Below, 9 crystals with the rutile structure are examined one at a time until one has a density within 0.2 g/cm³ of 2.6 g/cm³. Each density is calculated with PBE in GPAW.

The table below gives the mean atomic mass of every candidate, which is known beforehand.

| candidate | mean atomic mass (u) |
|---|---|
| RuO2 | 44.36 |
| FeF2 | 31.28 |
| CaBr2 | 66.63 |
| MnF2 | 30.98 |
| MgH2 | 8.77 |
| RhO2 | 44.97 |
| Ag2B | 75.52 |
| CaF2 | 26.02 |
| ZnF2 | 34.46 |

Among crystals with the rutile structure, a higher mean atomic mass has mostly gone with a higher density in earlier results. We use this to pick the next candidate.

The first candidate is Ag2B, whose density comes out at 8.0 g/cm³. Since the result exceeds the target, the next choice is CaF2, whose mean atomic mass of 26.02 u is lower. It yields 2.6 g/cm³. This is the crystal we were looking for, and the search ends here.